Finding a crystal with a set lattice parameter a among crystals of space group P-4m2 that contain carbon

This search covers 14 crystals of space group P-4m2 that contain carbon and looks for a lattice parameter a of 3.373 Å within 0.040 Å, using PBEsol as implemented in the unnamed plane-wave code for one candidate after another. The candidates and their known mean atomic mass are listed in the table below.

| candidate | mean atomic mass (u) |
|---|---|
| Li2Co3Ni3C2 | 39.08 |
| GeSn2C | 80.52 |
| Ti3C2F | 31.10 |
| WSiC2 | 58.99 |
| GeSn4C3 | 72.94 |
| In2Co3Ni3C2 | 60.65 |
| WGeC2 | 70.12 |
| ZrTaC2 | 74.05 |
| TiWC2 | 63.93 |
| TaSiC2 | 58.26 |
| Si2GeC | 35.20 |
| TaNbC2 | 74.47 |
| Cd2Co3Ni3C2 | 60.17 |
| Fe3C2F | 35.09 |

Earlier results for crystals of space group P-4m2 that contain carbon show that those with a higher mean atomic mass mostly have a larger lattice parameter a. We use this to guide the choice among the candidates.

The first candidate is TaSiC2. Its lattice parameter a comes out as 3.204 Å.

To bring the value up we choose a higher mean atomic mass: TiWC2 has 63.93 u and gives 3.290 Å.

A linear estimate from the last two results points to a mean atomic mass of about 69.40 u. The closest remaining candidate is WGeC2, at 70.12 u. It gives 3.237 Å.

The value for WGeC2 moved the wrong way, which shows that the mean atomic mass is not the whole story. We keep going. Since we fell short, we look for a higher mean atomic mass. TaNbC2, at 74.47 u, gives 3.390 Å.

That meets the target of 3.373 Å within the tolerance, and the search stops here.